### The work function of VSnS4 (single layer) as a function of biaxial strain in its plane

Calculations with PBEsol, done in Quantum ESPRESSO, are used to find the biaxial strain in its plane at which the work function of VSnS4 (single layer) comes to 5.987 eV, within a tolerance of 0.010 eV. For reference, the available settings are -2, -1, 0, +1 and +2 %, and no others.

A first run is made at 0 %. The result is 5.921 eV. The value is below the target, and a single run cannot tell the direction, so we try −1 % next. The result is 5.850 eV. A straight line through the last two runs reaches the target at about +0.9 %. The nearest available setting is +1 %, which gives 5.987 eV. That is close enough to the target of 5.987 eV, and the search stops here.